The search covers 9 crystals of three elements. The goal is a band gap of 4.47 eV within 0.20 eV, calculated for each candidate in turn with r2SCAN in GPAW. Before these calculations, another method, PBE, relaxed the structures.

Here is the known mean atomic mass of each candidate.

| candidate | mean atomic mass (u) |
|---|---|
| TaW3N4 (P-3m1) | 98.6 |
| LiTaO3 (R-3) | 47.2 |
| LiTlF4 (R-3m) | 47.9 |
| Mg2SiO4 (I4/mmm) | 20.1 |
| Ti3AlGe2 (P6_3/mmc) | 52.6 |
| GeSnN2 (Ima2) | 54.8 |
| MgZnO2 (P-4m2) | 30.4 |
| WMo2C3 (P-6m2) | 68.6 |
| GaAlP2 (F-43m) | 39.7 |

Earlier results for crystals of three elements show that a higher mean atomic mass mostly goes with a smaller band gap. We use this to choose the next candidate. The search begins with GaAlP2. The calculation yields a band gap of 1.91 eV. The result lies below the target. You move to a lower mean atomic mass and pick Mg2SiO4 (20.1 u), which yields 4.42 eV. The value is close enough to 4.47 eV, so this crystal is the answer.